**Identification of a crystal of prescribed change in volume per atom among tin-doped crystals that contain nitrogen**

For 9 tin-doped crystals that contain nitrogen, the change in volume per atom is computed one by one with SevenNet-0 using SevenNet, until a value of 0.562 % within 0.060 % is found.

Earlier calculations have given the distance to the site's neighbours for every candidate. These values are collected below.

| candidate | crystal structure | defect | mean distance to neighbours (Å) |
|---|---|---|---|
| Al2GaInN4 | Pm | Sn-doped, cell of 32 atoms | 2.1161 |
| MgGeN2 | P3m1 | Sn-doped, cell of 36 atoms | 1.9796 |
| ScAlIn2N4 | P2/m | Sn-doped, −1% biaxial strain in the (001) plane, cell of 32 atoms | 2.2229 |
| ZrTi2Cr2N5 | R3m | Sn-doped, cell of 40 atoms | 2.1776 |
| Hf3Ti3C2N4 | Cm | Sn-doped, cell of 36 atoms | 2.3366 |
| TaMoN2 | P-3m1 | Sn-doped, cell of 36 atoms | 2.3104 |
| Zr2AlN | P6_3/mmc | Sn-doped, cell of 32 atoms | 3.1585 |
| Sc3In2N5 | Immm | Sn-doped, cell of 30 atoms | 2.2609 |
| CuPN2 | I-42d | Sn-doped, cell of 40 atoms | 2.0456 |

In earlier results for tin-doped crystals that contain nitrogen, the distance to the site's neighbours and the change in volume per atom mostly change in opposite directions: a larger distance to the site's neighbours is accompanied by a smaller change in volume per atom. The choice of candidates follows this trend. The search is begun with Sn-doped Sc3In2N5, for which 0.786 % is obtained. The value exceeds the target. Next, Sn-doped Hf3Ti3C2N4 is chosen for its larger distance to the site's neighbours (2.3366 Å), and 1.689 % is obtained. Contrary to the rule of thumb, the result for Sn-doped Hf3Ti3C2N4 moved away from the target. The distance to the site's neighbours is therefore not a sufficient guide, and the search is continued. As the value lies above the target, Sn-doped Zr2AlN is selected, having a larger distance to the site's neighbours of 3.1585 Å. It gives 0.564 %. This is the crystal that was sought, and the search ends after three runs.